**Search over biaxial strain in its plane for a chosen minimum direct gap in MgCdCl4 (single layer)**

For MgCdCl4 (single layer), the biaxial strain in its plane giving a minimum direct gap of 5.04 eV within 0.01 eV is sought by calculation (r2SCAN+D3(BJ), GPAW 26.7.0). Structures: relaxed with PBEsol before these calculations. Available settings for the runs: -0.75, 0, +0.75 and +1.5 %. No other values can be run.

First run at 0 %: 5.11 eV. With the value too high and only one run so far, the next run is at +0.75 %. It gives 5.08 eV. From a linear estimate through the last two points, the target lies at about +1.75 %. The nearest setting available is +1.5 %, which gives 5.04 eV. The run at +1.5 % gives 5.04 eV, which meets the target. Runs made: three runs.